## Searching among crystals that contain copper for a target formation energy

The question in this section is which of 13 crystals that contain copper has a formation energy of -0.28 eV/atom, to within 0.07 eV/atom. The formation energy was calculated one candidate at a time with PBE in Quantum ESPRESSO.

The mean nearest-neighbour distance of each candidate is already known from earlier calculations and is listed in the table below.

```
candidate	mean nearest-neighbour distance (Å)
Li2CuGe (F-43m)	2.582
In3CuAg2Au9 (P3m1)	2.735
LiIn2Cu3 (P-6m2)	2.536
Sc2Cu3Ru3C2 (P-4m2)	2.158
MgCuN (half-Heusler)	2.231
InCu3O2 (P2)	1.937
Sc2Cu3Ru3C2 (P4mm)	2.139
Cu2ICl (Pmc2_1)	2.428
AlGaCu2O4 (P-3m1)	1.900
Ni3Cu5Pt2 (C2/m)	2.558
KCuBi2O6 (R32)	2.100
ScCuSn2O6 (R3)	2.059
Na3CuO2 (R-3c)	2.100
```

Among crystals that contain copper, previous results show that the formation energy is mostly higher where the mean nearest-neighbour distance is larger, so the choice was guided by the mean nearest-neighbour distance.

First, LiIn2Cu3 was calculated, and the result is 0.06 eV/atom.

The value is above the target, so the next candidate has a smaller mean nearest-neighbour distance. This is Cu2ICl (2.428 Å), which gives -0.30 eV/atom.

As this falls within the tolerance, this crystal is the one sought, and no further crystals were examined.